### Which biaxial strain in the (001) plane gives IrO2 (rutile) the wanted in-plane stress

For IrO2 (rutile), we vary the biaxial strain in the (001) plane and calculate the in-plane stress with MACE-MPA-0 in MACE 0.3.16 until it meets 4.42 GPa, within 0.90 GPa. For this question, the workflow performs runs at -2.4, -1.2, +1.2 and +2.4 % and at no intermediate setting.

At +2.4 %, the first calculation yields 8.17 GPa. Because more stretching needs more tensile stress, a result that is too high points to +1.2 % as the next setting. That run gives 4.32 GPa. With the result inside the tolerance around the target of 4.42 GPa, the search finishes after two runs.